**Target maximum zone-centre phonon frequency without LO shift of HfC (rock salt) and the strain along [001] under uniaxial stress that yields it**

Calculations with PBE in the unnamed plane-wave code determine at which strain along [001] under uniaxial stress the maximum zone-centre phonon frequency without LO shift of HfC (rock salt) comes to 476 cm⁻¹ within 6 cm⁻¹. The available settings are limited to -3, -2, -1 and 0 %.

The first run, at 0 %, gives 427 cm⁻¹. Since the first run starts from the edge of the range and gives too low a value, the search can only move one way. The run with -2 % follows and gives 489 cm⁻¹. The runs at -2 % and 0 % fall on either side of the target. We choose -1 %, between them, and find 457 cm⁻¹. The target of 476 cm⁻¹ falls between the results of the adjacent settings -2 % and -1 %. Both miss the tolerance, so the search finds no suitable setting. The best of the two is -2 %, which gives 489 cm⁻¹, and a straight line between the results meets the target at about -1.6 %.